Using VASP with PBE, I determine at which biaxial strain in the (100) plane the mean nearest-neighbour distance of Al3Ga2As3P2 (Imm2) is 2.4060 Å, to within 0.0020 Å. My calculations are restricted to the settings -3, -2, -1 and 0 %, so I cannot evaluate any value in between.

Run 1 is at 0 %. It gives 2.4197 Å. So far the value is too high. It is known that stretching a crystal usually moves its atoms apart. I therefore choose -2 % as the next setting and obtain 2.3925 Å.

A straight line through the last two runs reaches the target at about -1.0 %. The nearest available setting is -1 %, which gives 2.4062 Å. This is within the tolerance, so I stop here.